For CdGeN2 (R3m), the biaxial strain in the (0001) plane is to be found at which the mean nearest-neighbour distance equals 1.923 Å within 0.001 Å. To this end, a series of calculations is performed in UPET with PET-OMAD-S. Runs were possible at -1, 0, +1 and +2 % only, and the discussion below is confined to these settings.

The first calculation, at +2 %, gives 1.934 Å. At 0 %, the calculation gives 1.922 Å. This setting was selected because the preceding value was too high and because stretching a crystal usually moves its atoms apart. As this value is within the tolerance of the target, the search is concluded, having required two runs in total.